Matching a required electronic permittivity within crystals that contain tin

Among 8 crystals that contain tin, one with an electronic permittivity of 5.288, within 0.100, is sought. Calculations use PBEsol in VASP, one candidate per run. For each candidate, band gap is already available from earlier calculations:

```
candidate  structure  band gap (eV)
Si2GeSnO8         P2          2.837
SiSnSe2S2         C2          1.601
ZrHf2SnO8       Pmmm          2.374
Sr2HfSnO6       C2/m          4.091
Li2SnN2        P-3m1          2.041
HfSiSn2O8       Cmm2          1.979
Cs2SnF6        P-3m1          5.610
Ca6SnO8        Fm-3m          3.250
```

For crystals that contain tin, earlier results show that those with a larger band gap mostly have a lower electronic permittivity. The next candidate is chosen on this basis.

The first candidate is Li2SnN2, with an electronic permittivity of 6.281.

The last value is too high. Moving to a larger band gap, the next candidate is Si2GeSnO8, with 2.837 eV. It gives 4.071.

Joining the last two results by a straight line gives a band gap of roughly 2.399 eV for the target. The closest candidate left is ZrHf2SnO8, with 2.374 eV. It gives 4.729.

Search closed without a match. The results so far and the search rule place the wanted crystal at a band gap between 2.041 eV and 2.374 eV. None of the untried candidates falls in that interval. Closest result: ZrHf2SnO8, at 4.729.